This search varies the number of layers for MoS2 (P6_3/mmc) until its band gap comes within 0.05 eV of 0.89 eV. Each run uses TPSS in VASP. The geometries are those relaxed beforehand with PBE+D3(BJ). Runs are possible only at 1, 2, 3 and 5 layers.

Starting at 2 layers, the calculation returns 1.22 eV.
That is too high. One run does not show which way to go, so a second run follows at 5 layers. It gives 0.88 eV.
The result is close enough to the target of 0.89 eV. The search stops here.